This search targets a density of 7.24 g/cm³ (within 0.01 g/cm³) for CeO2 (fluorite) by varying the biaxial strain in the (111) plane. All runs use PBEsol in GPAW 26.7.0. The settings available to me were -2, -1, 0, +1 and +2 %, and I have no results in between.

I begin at +2 %, where I find 7.11 g/cm³.

At this point my result was too low. It is known that stretching a crystal usually lowers its density, so the next setting I chose was 0 %, and it yielded 7.24 g/cm³. This matches the target of 7.24 g/cm³ within the tolerance, so I stopped the search after two runs.